**Finding a crystal with the right maximum zone-centre phonon frequency without LO shift among crystals of space group C2/m**

Let's find a crystal among 12 crystals of space group C2/m whose maximum zone-centre phonon frequency without LO shift is 297.57 cm⁻¹, within 20.00 cm⁻¹. We run UPET with PET-OMat-S on one candidate at a time. The table below lists the bulk modulus for each candidate, taken from earlier calculations.

| candidate | bulk modulus (GPa) |
|---|---|
| HfIrRu2O8 | 231 |
| FeCoNi | 169 |
| Cd4Pt3 | 77 |
| TaW2Si6 | 202 |
| Hf2TiVO8 | 212 |
| Ga2Ru3Sb2 | 101 |
| Co2Rh | 108 |
| GaSbO4 | 147 |
| Co6Ru | 155 |
| TaCu5 | 147 |
| FeCo2Te4 | 48 |
| Zr4Fe3Mo5 | 155 |

To choose the next candidate, we lean on earlier results for crystals of space group C2/m, which show that those with a higher bulk modulus mostly have a higher maximum zone-centre phonon frequency without LO shift.

We begin with TaW2Si6. The calculation gives 407.34 cm⁻¹. Too high. FeCoNi, whose bulk modulus is 169 GPa, is lower in bulk modulus and gives 286.35 cm⁻¹. This is the crystal we were looking for, so the search ends here.